We want to find the pressure at which Mg2ZnCdO4 (R-3m) has a volume per atom of 9.56 Å³, to within 0.04 Å³, using r2SCAN calculations in VASP 6.6.1. Calculations are available only at the following settings: 0, 5, 10 and 15 GPa.

Starting at 5 GPa, the result is 10.05 Å³.

The value so far is too high. Since pressure lowers the volume per atom, the next setting to try is 10 GPa, which gives 9.80 Å³.

Following a straight line through the previous two results leads to about 14.8 GPa, so the next run is at 15 GPa. It gives 9.58 Å³.

The result at 15 GPa, 9.58 Å³, is close enough to 9.56 Å³, so we stop here after three runs.